# A screen of crystals of four elements by effective hole mass

The goal was to find, among 11 crystals of four elements, a crystal with an effective hole mass of 1.2 mₑ, give or take 0.1 mₑ. Candidates were calculated one by one with PBEsol in VASP. Earlier calculations had already given the minimum direct gap of each candidate, as listed below.

| candidate | minimum direct gap (eV) |
|---|---|
| Al2Ga5InP8 (Cm) | 1.191 |
| La2ScTaO7 (Cmmm) | 2.684 |
| Sr2ZnAsP (Cmc2_1) | 0.527 |
| SrC2N2O2 (C2/c) | 5.571 |
| Li4YNbN4 (P2/m) | 1.005 |
| Hg4Te2SeS (Cm) | 1.163 |
| CaZnHgTe3 (P3m1) | 0.429 |
| YAl3In2N6 (Cm) | 1.580 |
| Y2ScGaN4 (R-3m) | 1.338 |
| LuYBi2O6 (P3m1) | 2.134 |
| AlIn5AsP5 (P3m1) | 0.457 |

The choice of candidates drew on a pattern seen earlier in crystals of four elements: where the minimum direct gap was larger, the effective hole mass was mostly larger as well. The search began with Al2Ga5InP8, which gave 0.3 mₑ. The value was too low, pointing to a larger minimum direct gap. The next candidate, La2ScTaO7 with 2.684 eV, gave 1.3 mₑ. With that result, the search had found its crystal after two runs.